For ZrTi2 (P6/mmm), which biaxial strain in the (0001) plane gives a density of 5.258 g/cm³, within 0.006 g/cm³? We answer this with calculations in LAMMPS, using EAM. The choice of settings is limited to 0, +0.5, +1 and +1.5 %, and no further values can be calculated.

The first run, at 0 %, gives 5.295 g/cm³. As things stand the result is too high. We know that stretching a crystal usually lowers its density, and this points towards +1 %. That setting gives 5.219 g/cm³. The last two points, joined by a straight line, reach the target at about +0.49 %. The closest available setting, +0.5 %, gives 5.257 g/cm³. Since this is close enough to 5.258 g/cm³, the search ends at this point.